The aim is to find the number of layers that brings the minimum direct gap of PtS2 (CdI2 type) to 1.04 eV, within a tolerance of 0.04 eV. The calculations are carried out with LDA (VWN) in FLEUR MaX-R8.1. Structural relaxation was carried out separately, with PBE+D3(BJ), before the present calculations. The accessible settings are limited to 1, 2, 3 and 4 layers, and the answer is therefore confined to these values.

The first run, at 2 layers, gave 1.13 eV. The value exceeds the target, and one run alone does not indicate the direction. A second run at 1 layer gave 1.84 eV.

The direction taken was wrong. The next calculation, at 4 layers on the other side, gave 0.91 eV. The runs at 2 layers and 4 layers fall on either side of the target. The next calculation, at 3 layers, gave 1.03 eV. This result falls within the accepted tolerance around the target of 1.04 eV. No further setting was tested.